Tuning the lattice parameter a of MnNi2Ge (Heusler) by pressure

For MnNi2Ge (Heusler), we need the pressure at which its lattice parameter a comes to 5.78 Å within 0.01 Å. We find it with PBE runs in VASP 6.6.1. Only the settings 0, 2.5, 5, 7.5 and 10 GPa are available for runs.

Starting at 0 GPa, the calculation yields 5.81 Å.

It is known that pressure usually shortens the lattice parameters. As the current value is too high, the search moves to 5 GPa and obtains 5.75 Å.

The linear estimate from the last two runs is about 2.5 GPa. At 2.5 GPa, the nearest setting available, the result is 5.78 Å.

After three runs, 2.5 GPa gives 5.78 Å, which meets the target of 5.78 Å.